Question: which of 10 crystals that contain zinc has an effective hole mass of 0.38 mₑ, within 0.05 mₑ? The effective hole mass is calculated with r2SCAN in VASP, one candidate at a time.

Known minimum direct gap, taken from earlier calculations, per candidate:

| candidate | structure | minimum direct gap (eV) |
|---|---|---|
| ZnCd2HgTe4 | P3m1 | 0.665 |
| CaZnC2O6 | R-3 | 5.623 |
| ZnSe | zinc blende | 1.873 |
| NaZnBO3 | C2/c | 3.756 |
| Zn2BeS3 | Imm2 | 3.523 |
| ZnTe | zinc blende | 1.790 |
| Zn7HgTe7Se | Pm | 0.996 |
| ZnIn2Se4 | I-42m | 1.346 |
| ZnS | R3m | 2.748 |
| Zn2Pb3Se2S3 | Cm | 1.583 |

Trend for crystals that contain zinc: larger minimum direct gap, mostly larger effective hole mass. Used to guide the search.

1. Run 1 is Zn2Pb3Se2S3. Its effective hole mass comes out as 0.76 mₑ.
2. This is too high. The next candidate is ZnCd2HgTe4, whose minimum direct gap is smaller, at 0.665 eV. It gives 0.16 mₑ.
3. A linear estimate from the last two results gives a minimum direct gap of about 1.002 eV. The nearest candidate left is Zn7HgTe7Se (0.996 eV). Result: 0.27 mₑ.
4. By a straight line through the two latest results, the target lies near a minimum direct gap of 1.327 eV. ZnIn2Se4 is closest among the rest, at 1.346 eV, and gives 0.32 mₑ.

The search ended without a match after four runs. The results so far and the search rule place the wanted minimum direct gap between 1.346 eV and 1.583 eV. None of the untried candidates falls in that range. The closest result was that of ZnIn2Se4, with 0.32 mₑ.